# Which uniaxial strain along z gives the target volume per atom for BeS (zinc blende)

Using the unnamed code with r2SCAN, I looked for the uniaxial strain along z at which the volume per atom of BeS (zinc blende) came to 14.64 Å³, allowing a deviation of 0.02 Å³. The set of settings open to calculation was 0, +0.5, +1, +1.5, +2, +2.5 and +3 %, and nothing else.

At 0 %, the first result was 14.43 Å³.

With the result too low, I used the fact that stretching a crystal usually gives it more volume to pick the side of the next step. +0.5 % gave 14.50 Å³.

From a linear estimate based on the last two runs, the target lay at about +1.50 %. I used +1.5 %, the nearest setting available, and got 14.64 Å³.

That was within the tolerance of the target, so the search stopped there.